Data on FeHSe2 (Pnnm): biaxial strain in the (100) plane and the resulting maximum atomic spin moment

The maximum atomic spin moment of FeHSe2 (Pnnm) is to be brought to 0.77 μB, within 0.01 μB, by adjusting the biaxial strain in the (100) plane. Each setting is calculated with LDA using VASP. Calculations are available only at the following settings: 0, +1.5, +3 and +4.5 %.

The first setting tried is 0 %, and the value there is 0.55 μB. With the first value too low at an end of the available range, all remaining settings lie on one side of it. Next comes +3 %, at which the result is 0.68 μB. A linear estimate from the last two runs puts the target at about +5.1 %. The closest setting available is +4.5 %, and it gives 0.76 μB. That is close enough to 0.77 μB, and no further runs are made. In total three runs were needed.